It is to be determined at which pressure the band gap of Si2GeN4 (P2_1/m) reaches 5.450 eV, within 0.030 eV. This is answered by calculations with HSE06@PBE in GPAW. Prior to these calculations, all structures were relaxed with PBEsol. The available settings are limited to 0, 5, 10 and 15 GPa, and no runs are possible at other values.

The first run is made at 0 GPa and gives 5.223 eV. With the first run made at a limit of the range and its value too low, settings on only one side are left for consideration. 5 GPa is selected next. The result is 5.449 eV. With this result inside the tolerance, the search is complete after two runs.